The aim here is to find the biaxial strain in the (001) plane at which WSi2 (I4/mmm) attains a density of 9.79 g/cm³, to within 0.02 g/cm³. The answer comes from calculations with PBEsol, run in Quantum ESPRESSO. Calculations are available only at the following settings: 0, +1, +2 and +3 %.

At 0 %, the starting point, the calculation returns 9.95 g/cm³. It is well established that stretching a crystal usually lowers its density. As the current result was too high, the setting +1 % was the sensible next choice, and it returned 9.79 g/cm³. The result falls within the tolerance, which concludes the search.